The task is to find, among 16 crystals that contain tin, one with a maximum zone-centre phonon frequency without LO shift of 831.5 cm⁻¹ to within 30.0 cm⁻¹. Candidates are calculated one by one with PBE in VASP.

The table below lists the bulk modulus for each candidate, taken from earlier calculations.

| candidate | structure | bulk modulus (GPa) |
|---|---|---|
| SiGe4Sn | P3m1 | 57.1 |
| SiGeSn2O8 | Pmmm | 195.4 |
| SnPb | zinc blende | 29.1 |
| NbGe2Sn | P-4m2 | 55.1 |
| SnS2 | Fd-3m | 38.1 |
| CuAuSn8 | C222 | 51.7 |
| MgSnAs2 | P3m1 | 43.2 |
| SnSb | rock salt | 51.4 |
| TiSnPb2O6 | Fm-3m | 158.7 |
| Sr2TiSnO6 | Fm-3m | 155.4 |
| NaLaSn2O6 | P4/mmm | 144.8 |
| ZnCdSn2O6 | R3 | 128.4 |
| Si2GeSnO8 | Pmmm | 220.3 |
| Si4SnC5 | P3m1 | 187.7 |
| Si2GeSnC2 | P3m1 | 105.5 |
| Ba2SnPbO6 | P4/mmm | 108.5 |

In earlier results for crystals that contain tin, those with a higher bulk modulus have mostly shown a higher maximum zone-centre phonon frequency without LO shift. The search makes use of this.

The first candidate is NbGe2Sn, with a maximum zone-centre phonon frequency without LO shift of 262.0 cm⁻¹.

The value lies below the target, so SiGeSn2O8, whose bulk modulus of 195.4 GPa is higher, is calculated next, giving 845.6 cm⁻¹.

This crystal meets the target within the tolerance and is the one sought, found after two runs.